# Screening crystals of two elements for a target bulk modulus

This page tracks a search through 9 crystals of two elements for a bulk modulus of 48.16 GPa within 8.00 GPa, with each candidate calculated separately in VASP 6.6.1 at the MS2 level. The table below collects the volume per atom for every candidate, taken from earlier calculations.

| candidate | structure | volume per atom (Å³) |
|---|---|---|
| GePb | zinc blende | 31.633 |
| CsI | CsCl type | 49.078 |
| HfC | rock salt | 12.265 |
| KI | CsCl type | 39.487 |
| AlRh | CsCl type | 13.137 |
| InSb | rock salt | 27.271 |
| ScAl | CsCl type | 18.833 |
| RbI | CsCl type | 43.548 |
| SnSb | rock salt | 27.989 |

The choice is guided by a pattern seen in earlier results for crystals of two elements: a larger volume per atom mostly comes with a lower bulk modulus.

The search begins with InSb, at 57.20 GPa. Because the result is too high, we choose SnSb next, whose volume per atom of 27.989 Å³ is larger. Its value is 62.88 GPa. With SnSb the value moved the wrong way, so factors other than the volume per atom must play a part. The search goes on. Because the result is too high, we choose GePb next, whose volume per atom of 31.633 Å³ is larger. Its value is 43.02 GPa. This crystal therefore fulfils the search, which ends after three runs.